Searching among crystals of space group R3m that contain selenium for a wanted Fermi velocity

The question here was which of the 8 crystals of space group R3m that contain selenium reaches a Fermi velocity of 4.175 ×10⁵ m/s to within 0.100 ×10⁵ m/s. I used PBE in GPAW and calculated the candidates one after the other. Since the mean atomic mass was already available for all candidates, I collected it in this table.

```
candidate,mean atomic mass (u)
CdSnTeSe,109
AlAuSeS,84
ZnCuSe2,72
AgSnTeSe,108
FeAgSeO,65
InAuSeS,106
CuSbSe2,86
GaAuSeS,94
```

I chose the next candidate based on earlier results for crystals of space group R3m that contain selenium, where a higher mean atomic mass usually comes with a higher Fermi velocity.

The first candidate I calculated was CdSnTeSe, and its Fermi velocity came out as 4.849 ×10⁵ m/s. The value was too high. I therefore picked AgSnTeSe, with a lower mean atomic mass of 108 u, and got 7.874 ×10⁵ m/s. The result of AgSnTeSe went against the trend I had assumed, which means the mean atomic mass does not explain everything. I continued with the remaining candidates. To bring the result down, I went to ZnCuSe2, which has a lower mean atomic mass (72 u). Its result was 4.218 ×10⁵ m/s. This crystal is the one I was looking for, so the search ended there.